Finding a target density within crystals of space group C2/m that contain fluorine

Task: among 10 crystals of space group C2/m that contain fluorine, find one with a density of 3.10 g/cm³, within 0.09 g/cm³. The density is calculated one candidate at a time with PET-OMat-S in UPET 0.3.1. Known in advance, the mean atomic mass of each candidate is listed below:

```
candidate,mean atomic mass (u)
Na2VF6,23
K2MgMnF6,27
Sn2OF5,44
NaZr2CoF11,32
Na4Cr2NiPdF14,29
Na2FeCoF6,27
Na3HF2,18
Ti4Pb2O9F2,46
KCrF3,30
K4AlCuF8,28
```

Among crystals of space group C2/m that contain fluorine, those with a higher mean atomic mass mostly have a higher density, according to earlier results. The choice follows that.

To begin, Na3HF2 was calculated. It gives 2.26 g/cm³. The last result is below the target, so the search moves to a higher mean atomic mass. K2MgMnF6, with 27 u, gives 3.11 g/cm³. This is the crystal that was looked for.